Calculations with PBEsol in Quantum ESPRESSO, made for one candidate at a time, are to find which of 12 crystals of space group P6_3/mmc has a mean nearest-neighbour distance of 2.143 Å, within 0.030 Å. The following table gives the known mean atomic mass of every candidate.

\begin{tabular}{lr}
\hline
candidate & mean atomic mass (u) \\
\hline
GaInS3 & 56.14 \\
BaTl2 & 182.03 \\
Hf3Pt & 182.64 \\
ScZnTl & 104.91 \\
CdAg3 & 109.00 \\
Ni3Sn & 73.70 \\
GaInTe3 & 113.47 \\
NaGaO2 & 31.18 \\
ScInO2 & 47.94 \\
GaInSe3 & 84.29 \\
Cs3CuO & 95.66 \\
BaNbO3 & 55.65 \\
\hline
\end{tabular}

Since earlier results for crystals of space group P6_3/mmc mostly pair a higher mean atomic mass with a larger mean nearest-neighbour distance, the candidates are chosen accordingly. The calculation for the first candidate, GaInTe3, yields 2.805 Å. Since the value is too high, ScInO2 is chosen next for its lower mean atomic mass of 47.94 u. It yields 2.138 Å. The result agrees with 2.143 Å within the tolerance, which identifies this crystal as the one sought.